Tuning the Young's modulus of ThP (CsCl type) through the share of P replaced by As

Calculations with PBEsol in the unnamed plane-wave code locate the share of P replaced by As at which the Young's modulus of ThP (CsCl type) comes to 136 GPa, accepting a deviation of 1 GPa. We compute this quantity only at 0, 25, 50, 75 and 100 %.

Starting at 50 %, we obtain a value of 128 GPa.
This is too low, and a single run does not show which way to go, so we add a second run at 0 %, which gives 136 GPa.
With 136 GPa at 0 %, the result matches the target of 136 GPa, and the search takes two runs.